This search finds the strain along [010] under uniaxial stress that gives Zr2TiTa5Si4 (Cmm2) a volume per atom of 15.84 Å³, within 0.02 Å³. Each run is an LDA calculation in SIESTA. No setting other than -3, -2, -1 and 0 % can be run.

Starting at −1 %, the value is 15.95 Å³. The value so far is too high. Since stretching a crystal usually gives it more volume, the next run uses −3 %, which gives 15.79 Å³. A straight line through the two latest results meets the target near −2.4 %, so the next run uses −2 % and gives 15.87 Å³. The search ends without a match. The neighbouring settings −3 % and −2 % give results on either side of 15.84 Å³, both outside the tolerance. −2 % comes closest, with 15.87 Å³. Linear interpolation puts the target at about −2.4 %.